## Searching single layers for a wanted value of effective electron mass

Using AM05 in SIESTA, we calculated the effective electron mass of one candidate at a time, looking among 10 single layers for a value of 0.123 mₑ within 0.010 mₑ.

Earlier calculations had given the minimum direct gap for every candidate. These values are collected in the following table.

```
candidate   minimum direct gap (eV)
AgSbBr4                       1.322
ZnCd3F8                       4.043
NbSI2                         0.491
AgBiAs2Se6                    0.546
AgBiP2Se6                     1.493
ZnCd3Cl8                      4.303
LiSbBr4                       2.221
NaSbBr4                       2.175
ZnCd3Br8                      3.651
CuSbBr4                       0.530
```

Earlier data on single layers showed a larger minimum direct gap mostly paired with a larger effective electron mass. The next candidate was chosen with this in mind.

The search started with ZnCd3Br8. Its effective electron mass was 0.386 mₑ.

Being too high, the result led to the choice of AgBiAs2Se6, a crystal with a smaller minimum direct gap of 0.546 eV, which yielded 0.123 mₑ.

For AgBiAs2Se6, the calculation gave 0.123 mₑ, which met the target of 0.123 mₑ.